The goal is a crystal with a bulk modulus of 30 GPa, within 5 GPa. The candidates are 11 crystals that contain sodium. We compute them one after another with SevenNet-l3i5 in SevenNet.

Known values of the formation energy, from earlier calculations, are listed for each candidate in the table.

```
candidate             structure  formation energy (eV/atom)
KNaZn2F6                  Fm-3m                       -2.54
NaMgF3         cubic perovskite                       -3.24
Na3InO2                    Pmmm                       -0.91
Na4SiGeSO5                   Cm                       -1.81
NaYGe2O6                 P4/mmm                       -2.07
NaAu7O4                    C2/m                       -0.22
NaLiSe             half-Heusler                       -1.12
Na2CuO2                  I4/mmm                       -1.06
NaNb2BiO6                 Fm-3m                       -2.00
Na2Ca6BiSbO12               R-3                       -2.26
Na2BeO2                  I4/mmm                       -1.80
```

Previous results on crystals that contain sodium indicate that the bulk modulus is mostly lower where the formation energy is higher. The search relies on this trend. We compute Na2Ca6BiSbO12 first and obtain 80 GPa. The value lies above the target, so we move to a higher formation energy. NaLiSe has -1.12 eV/atom and gives 26 GPa. NaLiSe yields 26 GPa, which meets the target. The search required two runs.